### A worked example: share of Sb replaced by P and the mean nearest-neighbour distance of GaSb (zinc blende)

For GaSb (zinc blende), we look for the share of Sb replaced by P that gives a mean nearest-neighbour distance of 2.678 Å (within 0.020 Å). Calculations with PBE in ABINIT 10.8.3 will tell us. Keep in mind that we cannot pick any setting we like. Runs exist for 0, 25, 50, 75 and 100 % and nothing else.

The first run is at 75 %. It gives 2.444 Å. The result lies below the target. One run gives no direction, so we test 25 %. That gives 2.543 Å.

Right direction, too small a step. We continue to 0 %. There the value is 2.691 Å. This is close enough to the target of 2.678 Å. We stop here.